# Finding the share of Hf replaced by Zr that gives HfSe3 (P2_1/m) a set volume per atom

We sought the share of Hf replaced by Zr at which the volume per atom of HfSe3 (P2_1/m) reached 24.141 Å³ to within 0.020 Å³, using HSE06+D3 calculations in VASP 6.6.1. The available runs covered 0, 25, 50, 75 and 100 % and no other settings.

At 100 %, the first result was 24.217 Å³.

Because the first run, at an extreme setting, already gave a value that was too high, the search could only move in one direction. 75 % came next and gave 24.095 Å³. No available setting reached the target of 24.141 Å³ within the tolerance. It lay between the results for the neighbouring settings 75 % and 100 %, of which 75 % was closer at 24.095 Å³. Drawing a straight line between the two gave about 84 %.